This search looked among 12 crystals that contain niobium for one with a formation energy of -2.007 eV/atom, within 0.070 eV/atom, calculating one candidate after another with PBE in VASP 6.6.1. For each candidate the mean nearest-neighbour distance was known from earlier calculations, as listed in the following table.

\begin{tabular}{lrr}
\hline
candidate & structure & mean nearest-neighbour distance (Å) \\
\hline
Nb2VN3 & P-62m & 2.142 \\
HfNbCo4Si4 & Cmmm & 2.351 \\
TaNb4C2N3 & Pm & 2.239 \\
NbBiO4 & I-4m2 & 2.051 \\
Ta3Nb3C4N2 & C2 & 2.126 \\
HfNbO4 & C2/m & 1.975 \\
Ta4NbWCN5 & Pm & 2.078 \\
TiTaNbCo9 & P4mm & 2.541 \\
ScNb2AlPb4O12 & Amm2 & 2.045 \\
Nb2WMoO8 & Cmm2 & 2.008 \\
Ta3NbAs3P & C2 & 2.585 \\
Nb3VN4 & P-6m2 & 2.186 \\
\hline
\end{tabular}

Previous results for crystals that contain niobium indicated that the formation energy mostly rose with the mean nearest-neighbour distance, those with a larger mean nearest-neighbour distance having a higher formation energy. The search followed this.

The first candidate was Ta4NbWCN5, with a formation energy of -0.952 eV/atom.

The result was too high. Next came HfNbO4, with a smaller mean nearest-neighbour distance of 1.975 Å, which gave -2.996 eV/atom.

A straight line through the last two results put the target at a mean nearest-neighbour distance of about 2.025 Å. Of the candidates left, Nb2WMoO8 came nearest, at 2.008 Å, and gave -2.237 eV/atom.

Being too low, the result pointed to a larger mean nearest-neighbour distance. NbBiO4 (2.051 Å) was calculated next and gave -2.053 eV/atom.

Its result matched -2.007 eV/atom within the tolerance, which made it the crystal looked for.